Finding a crystal with a target maximum zone-centre phonon frequency without LO shift among crystals that contain germanium

The question here is which of 9 crystals that contain germanium has a maximum zone-centre phonon frequency without LO shift of 499.49 cm⁻¹, within 30.00 cm⁻¹. The maximum zone-centre phonon frequency without LO shift was calculated with SevenNet-l3i5 in SevenNet 0.13.0, for one candidate at a time. Before the search, the mean atomic mass of each candidate was already available. It is listed below.

| candidate | mean atomic mass (u) |
|---|---|
| GeSnPbC (P3m1) | 102.6 |
| SiGeSn2O8 (P3) | 38.8 |
| Si4GeC5 (I-4) | 24.5 |
| SiGe2PbO8 (P3) | 42.4 |
| In2AuPtGe2 (R-3m) | 127.8 |
| CaTi2GeO6 (Fm-3m) | 30.4 |
| Si3Ge7 (Imm2) | 59.3 |
| Ge4Sn (I-4m2) | 81.8 |
| Ni2PtSi4Ge (P2/m) | 62.2 |

Earlier results for crystals that contain germanium show that those with a higher mean atomic mass mostly have a lower maximum zone-centre phonon frequency without LO shift. We use this to guide the choice of candidates.

A first calculation for Si4GeC5 gives 749.77 cm⁻¹.

Too high a value calls for a higher mean atomic mass. The next candidate is SiGe2PbO8, at 42.4 u, and it gives 1060.45 cm⁻¹.

With SiGe2PbO8, the result went the wrong way, which means the mean atomic mass is not all that counts. We nevertheless continue the search. Since the result is too high, we moved to a higher mean atomic mass and calculated GeSnPbC (102.6 u), obtaining 509.13 cm⁻¹.

This crystal therefore meets the requirement, and no further candidates need to be calculated.